For a set of 10 crystals that contain gallium, the task is to find one with a minimum direct gap of 0.96 eV, within 0.20 eV. Candidates are calculated one by one with HSE06 in VASP 6.6.1. The crystal structures had been relaxed with PBEsol before these calculations. The following table gives the known mean atomic mass of each candidate.

```
candidate   structure  mean atomic mass (u)
GaAl3As4        P-43m                    56
Al2GaSb2As       P3m1                    74
Al5GaN6          P3m1                    24
GaSbN2           P3m1                    55
Ga4PN3          P-43m                    44
ScGa3In2N6       P31m                    47
ScAl2GaO6       P-3m1                    26
LiGaSe2         I-42d                    59
Cs2LiGaCl6       R-3m                    56
ScGaP2O8          P-4                    25
```

Among crystals that contain gallium, a higher mean atomic mass has mostly come with a smaller minimum direct gap in earlier results. The search used this to decide which candidate to try.

We start with Al5GaN6, which gives a minimum direct gap of 4.82 eV. Since the value is too high, the next candidate is GaSbN2, with a higher mean atomic mass of 55 u. Its result is 0.94 eV. This crystal is therefore the one the search was looking for.